Finding the uniaxial strain along z that gives SiO2 (rutile) a wanted band gap

We want the band gap of SiO2 (rutile) to come to 5.67 eV, within 0.03 eV, by changing the uniaxial strain along z. Calculations with LDA in the unnamed code show when it does. The choice is limited to 0, +0.6, +1.2, +1.8, +2.4 and +3 %, the only settings at which runs can be made.

A first run at +1.8 % gives 5.42 eV. We are too low, and a single run says nothing about the direction. So we also run at +0.6 %, which gives 5.68 eV. That is close enough to 5.67 eV, so we stop.